Screening crystals that contain oxygen for a given effective electron mass

To find which of 16 crystals that contain oxygen has an effective electron mass of 0.22 mₑ within 0.02 mₑ, I calculated the candidates one by one with PBEsol in FLEUR. All calculations used structures that had previously been relaxed with PBE. The table below gives the band gap of every candidate, taken from earlier calculations.

```
candidate                  band gap (eV)
Sc2CdO4 (spinel)                    2.65
AlGaAg2O4 (P-3m1)                   0.93
TiSnPb2O6 (Fm-3m)                   2.47
SnSiO4 (Cmmm)                       1.73
MgZnIn4O8 (F-43m)                   1.39
HfO2 (fluorite)                     3.64
ScGaIn2O6 (P-6m2)                   1.62
La2AlGaO6 (R-3)                     4.27
AlInO3 (R-3c)                       1.92
MgSiO3 (R3c)                        5.02
RbLuO2 (R-3m)                       3.19
PbSbAsO6 (P312)                     1.94
Na2LaLuO4 (I-4m2)                   3.23
Y2AlGaO6 (R-3)                      4.63
TiGeO3 (cubic perovskite)           1.93
Li7AgO4 (P-43m)                     2.32
```

In earlier results for crystals that contain oxygen, the ones whose band gap is larger mostly have an effective electron mass that is larger. This trend, which I apply only within crystals that contain oxygen, guided the choice. For the first candidate, RbLuO2, the calculation gives 0.35 mₑ. The value is above the target. Moving to a smaller band gap, I calculated Sc2CdO4, whose band gap is 2.65 eV, and found 0.35 mₑ. Because this is too high, I picked Li7AgO4 next, with a smaller band gap (2.32 eV). The calculation yields 0.53 mₑ. The result for Li7AgO4 moved away from the target, contrary to the rule of thumb, so the band gap is clearly not the only factor. I continued the search from here. To bring the result down, I turned to MgZnIn4O8, which has a smaller band gap of 1.39 eV. Its result is 0.19 mₑ. Linearly, the last two results suggest a band gap of roughly 1.47 eV. The nearest remaining candidate, ScGaIn2O6 (1.62 eV), gives 0.23 mₑ. This crystal is therefore the one I was looking for.